Using FLEUR with PBEsol, candidates among 8 films that contain rhodium are calculated one by one until one has a maximum atomic spin moment of 2.970 μB, within 0.060 μB. Listed here: density of states near the Fermi level for every candidate, taken from earlier calculations.

| candidate | crystal structure | film | DOS within 0.2 eV of the Fermi level (states/eV per atom) |
|---|---|---|---|
| MgFeRh2(110) | – | 8 Å, Mg at the surface | 0.748 |
| Ni2Rh3(001) | – | 9 Å, Ni at the surface | 1.526 |
| AlFe2Rh(110) | – | 8 Å, Rh at the surface | 1.073 |
| FeRh(110) | – | 8 Å, Fe at the surface | 0.851 |
| MnRh2Sn(110) | Heusler | 8.8 Å | 0.589 |
| TiFeRh2(110) | – | 8 Å, Ti at the surface | 1.015 |
| CoNi2Cu2Rh(100) | – | 12 Å, Rh at the surface | 1.110 |
| Co2Rh3(111) | – | 11 Å, Co at the surface | 1.409 |

Choice of candidate uses a trend from earlier results: among films that contain rhodium, those with a higher density of states near the Fermi level mostly have a smaller maximum atomic spin moment.

For Co2Rh3(111), taken first, the maximum atomic spin moment is 1.945 μB.

The result is below target. Next comes AlFe2Rh(110), whose density of states near the Fermi level is lower at 1.073 states/eV per atom, and it gives 2.974 μB.

Match found. The search ends with this crystal.